### Band gap of KCl (rock salt) as a function of share of Cl replaced by I

The aim was to find the share of Cl replaced by I for which the band gap of KCl (rock salt) equals 4.618 eV within 0.060 eV. All runs used AM05 in SIESTA 5.4.2. Calculations are available only at the following settings: 0, 25, 50, 75 and 100 %.

The search started at 0 % with a result of 5.247 eV.

Since the initial calculation was performed at the extreme setting and already exceeded the target, the search could continue in one direction only. The setting 25 % was examined next and yielded 4.747 eV.

The value approached the target but did not reach it. A run further along, at 50 %, gives 4.446 eV.

Neither 25 % nor 50 %, although adjacent and bracketing the target of 4.618 eV, yields a result within the tolerance. The closest is obtained with 25 %, at 4.747 eV. A linear estimate between the two results gives about 36 % for the point at which the target would be met.